Among 14 crystals that contain copper, we look for a mean nearest-neighbour distance of 2.294 Å, give or take 0.020 Å. The candidates are calculated one after another using PET-MAD-S 1.6+D3(BJ) in UPET. Here are the candidates together with their known mean atomic mass.

<table>
<tr><th>candidate</th><th>mean atomic mass (u)</th></tr>
<tr><td>CuAg3Br4 (P-43m)</td><td>88</td></tr>
<tr><td>YCuTe2 (P3m1)</td><td>102</td></tr>
<tr><td>Be2GaCuS4 (I-42m)</td><td>35</td></tr>
<tr><td>Ga6Cu2As3PTe4 (Fmm2)</td><td>82</td></tr>
<tr><td>Ga2CuAgTe3Se (P1)</td><td>97</td></tr>
<tr><td>Cu6Hg3As4S12 (R3)</td><td>67</td></tr>
<tr><td>CuBiSbCl (P3m1)</td><td>107</td></tr>
<tr><td>In2CuAgSe4 (Aem2)</td><td>90</td></tr>
<tr><td>Cd2CuAg3Ge2Te8 (C2)</td><td>111</td></tr>
<tr><td>ScCuS2 (I-42d)</td><td>43</td></tr>
<tr><td>GaCuO2 (P6_3/mmc)</td><td>41</td></tr>
<tr><td>ScCuBr2Cl2 (Cm)</td><td>57</td></tr>
<tr><td>GaCu2BSe4 (I-4)</td><td>65</td></tr>
<tr><td>Ga2Cu2SeS3 (C2)</td><td>55</td></tr>
</table>

In earlier results for crystals that contain copper, mean atomic mass and mean nearest-neighbour distance mostly rise together: a higher mean atomic mass tends to mean a larger mean nearest-neighbour distance. We start with Be2GaCuS4, whose mean nearest-neighbour distance comes out as 2.159 Å. That is too low, so the next candidate should have a higher mean atomic mass: Ga2Cu2SeS3, with 55 u. It gives 2.288 Å. That lies close enough to 2.294 Å, so this is the crystal the search was meant to find.